We want the biaxial strain in the (10-10) plane at which TaSiC2 (P3m1) has a strain normal to the plane of 0.4 %, give or take 0.1 %. The runs below use PBE in GPAW. For this one, runs can be done at -1, -0.5, +0.5 and +1 % and nowhere in between.

The first run, at +1 %, gives -0.6 %. The value so far is too low. Since a crystal that is stretched in a plane usually gets thinner across it, the next setting to try is +0.5 %, and that gives -0.3 %. The linear estimate through the last two runs is about -0.67 %. Running the nearest setting, -0.5 %, gives 0.3 %. The result is within the tolerance around the target, which ends the search after three runs.